Using SevenNet-0 in SevenNet 0.13.0, we calculate the density of 12 crystals that contain tantalum one at a time until one reaches 15.6 g/cm³, within 0.3 g/cm³.

We start from the mean atomic mass of the candidates, which is known and listed here.

<table>
<tr><th>candidate</th><th>mean atomic mass (u)</th></tr>
<tr><td>TaNbV2O10 (P4)</td><td>38.3</td></tr>
<tr><td>Ta4C5 (I4/m)</td><td>87.1</td></tr>
<tr><td>CsLiTa2O6 (P4/mmm)</td><td>59.8</td></tr>
<tr><td>TaW6 (C2/m)</td><td>183.4</td></tr>
<tr><td>Zr2TaC (P6_3/mmc)</td><td>93.9</td></tr>
<tr><td>LiTaO3 (R-3)</td><td>47.2</td></tr>
<tr><td>TaBO4 (I4_1/amd)</td><td>42.6</td></tr>
<tr><td>RbTaN2 (R-3m)</td><td>73.6</td></tr>
<tr><td>TaRu2 (cubic Laves)</td><td>127.7</td></tr>
<tr><td>TaNbN (P3m1)</td><td>96.0</td></tr>
<tr><td>TaVGe4 (Pmc2_1)</td><td>87.1</td></tr>
<tr><td>TaNb5N6 (Imm2)</td><td>60.8</td></tr>
</table>

The choice of candidates is guided by earlier results for crystals that contain tantalum, in which a higher mean atomic mass usually came with a higher density.

The first candidate is RbTaN2, and its density comes out as 8.2 g/cm³. Being below the target, this result leads us to TaRu2, which has a higher mean atomic mass of 127.7 u. The calculation returns 13.6 g/cm³. As the value is too low, the next candidate should have a higher mean atomic mass. For TaW6, with 183.4 u, the calculation gives 18.5 g/cm³. After three runs, the search closes without finding the crystal it was looking for. Judging from the results and the guiding rule, that crystal should have a mean atomic mass somewhere between 127.7 u and 183.4 u, yet no remaining candidate lies in this interval. The nearest value obtained was 13.6 g/cm³, for TaRu2.